The question here is which strain along [010] under uniaxial stress sets the density of GaInAsP (Pmm2) to 4.82 g/cm³, within 0.01 g/cm³, and we answer it with PBE calculations in Quantum ESPRESSO 7.5. Calculations are possible at -1.2, 0, +1.2 and +2.4 % and at no intermediate or further settings.

At -1.2 %, the first run yields 4.86 g/cm³. So far the result is too high, and stretching a crystal usually lowers its density. The search therefore continues with 0 % and obtains 4.83 g/cm³. This is close enough to the target of 4.82 g/cm³, which ends the search after two runs.